### A crystal with a chosen formation energy among crystals that contain lead

This entry follows a search among 14 crystals that contain lead for a formation energy of −0.60 eV/atom, to within 0.10 eV/atom. Each candidate was calculated in turn with PBEsol in Quantum ESPRESSO. The mean nearest-neighbour distance of each candidate is known from earlier calculations and listed below.

```
candidate           mean nearest-neighbour distance (Å)
Li2PbBiN (P4mm)                                   2.336
CoHgPb2O4 (P4/mmm)                                2.174
CsPbI3 (P4/mbm)                                   3.302
LiPb (Fd-3m)                                      3.173
Ba2HfPbO6 (P4/mmm)                                2.255
ZnCu2PbSe4 (I-4)                                  2.431
Sc2ZnPb (P4/mmm)                                  2.946
GePbTeSe (R3m)                                    2.913
SrTi2PbO6 (I-42m)                                 2.095
Ca2TiPbO6 (Fm-3m)                                 2.121
LaGaPb (P6_3/mmc)                                 2.939
HfPbO3 (R3m)                                      2.110
Pb6O (P-31c)                                      2.531
CuPbPF (P4/mmm)                                   2.276
```

For crystals that contain lead, previous calculations suggest a simple rule: where the mean nearest-neighbour distance is larger, the formation energy is mostly higher. The next candidate is picked accordingly.

The first candidate is Ba2HfPbO6, whose formation energy comes out at −2.63 eV/atom.

That is too low, so a crystal with a larger mean nearest-neighbour distance comes next: Sc2ZnPb, with a mean nearest-neighbour distance of 2.946 Å. It gives −0.37 eV/atom.

Drawing a straight line through the two most recent results gives a mean nearest-neighbour distance of roughly 2.876 Å. Among those left, GePbTeSe (2.913 Å) is nearest, and its result is −0.29 eV/atom.

Contrary to the rule of thumb, GePbTeSe took the value further from the target. The mean nearest-neighbour distance is evidently not the only factor, so the search carries on. Since the value is too high, the next candidate should have a smaller mean nearest-neighbour distance. That is ZnCu2PbSe4, at 2.431 Å, and it yields −0.29 eV/atom.

The result lies above the target. We therefore moved to a smaller mean nearest-neighbour distance and tried Li2PbBiN (2.336 Å), which gives −0.04 eV/atom.

Here Li2PbBiN moved the result away from the target, against expectation from the rule of thumb. The mean nearest-neighbour distance alone does not settle it, and we go on. Since the value is too high, the next candidate should have a smaller mean nearest-neighbour distance. That is CuPbPF, at 2.276 Å, and it yields −0.54 eV/atom.

That matches the target of −0.60 eV/atom, and the search ends with this crystal.